# Screening crystals that contain niobium by density

Among 15 crystals that contain niobium, we look for one with a density of 8.0 g/cm³, within 0.2 g/cm³. We calculate candidates one by one with r2SCAN in the unnamed code. Below we list the mean atomic mass of the candidates, known beforehand.

| candidate | structure | mean atomic mass (u) |
|---|---|---|
| Nb2SeS | Pmm2 | 74 |
| Nb3Al2WC2 | P3m1 | 68 |
| NbAlRhRu | P4mm | 81 |
| Ta3Nb4VC5N3 | Cm | 67 |
| Ti3NbMn4 | Fmmm | 57 |
| Nb3Pt3Si2GeSn | Pm | 111 |
| Hf2NbO6 | P-3m1 | 61 |
| TaNbO5 | C2/m | 51 |
| HfNb3N4 | I4/mmm | 64 |
| Nb2Si3Sn2C3 | R3m | 54 |
| Nb3AlRu8 | R3m | 93 |
| ScNbSi2 | Pmc2_1 | 49 |
| Nb2Al3Cu | P6_3/mmc | 55 |
| Ba2Nb2O7 | C2/m | 52 |
| NbW | Cmmm | 138 |

Among crystals that contain niobium, a higher mean atomic mass mostly goes with a higher density, according to earlier results. This guides our next pick. For NbAlRhRu, our first candidate, the density is 9.2 g/cm³. That is too high, so we turn to a crystal with a lower mean atomic mass: Nb3Al2WC2, with 68 u. It gives 7.9 g/cm³. That value matches the target, 8.0 g/cm³, and the search ends after two runs.